The exercise asked at which pressure the volume per atom of KLaZr2O6 (P4/mmm) reached 13.50 Å³, within 0.04 Å³. Calculations with PBEsol in VASP were used to answer it. Calculations were limited to the settings 0, 2.5, 5 and 10 GPa.

The search started with a run at 0 GPa, which gave 13.92 Å³. At this stage the value was too high. It is known that pressure lowers the volume per atom. The search therefore continued with 2.5 GPa, and the result was 13.72 Å³.

Treating the last two results as lying on a straight line gave an estimate of about 5.3 GPa, so the next run was made at 5 GPa, yielding 13.53 Å³. With the result inside the tolerance around the target of 13.50 Å³, the search finished after three runs.